### Finding the biaxial strain in the (100) plane that gives CoNiB (Fmmm) a desired mean nearest-neighbour distance

For CoNiB (Fmmm), the biaxial strain in the (100) plane is sought at which its mean nearest-neighbour distance comes to 2.064 Å, within 0.002 Å, by means of PBEsol calculations performed with VASP. Calculations are available only at -3.6, -2.4, -1.2 and 0 %, so the answer can be given only in terms of these settings.

A first calculation at -1.2 % gives a value of 2.092 Å. The value obtained so far is too high, and since stretching a crystal usually moves its atoms apart, the next run was placed at -2.4 %, which gave 2.077 Å. Drawing a straight line through the two most recent runs places the target at roughly -3.4 %, so the next run is made at the nearest available setting, -3.6 %, and gives 2.064 Å. This falls within the tolerance around the target of 2.064 Å, so the search closes after three runs.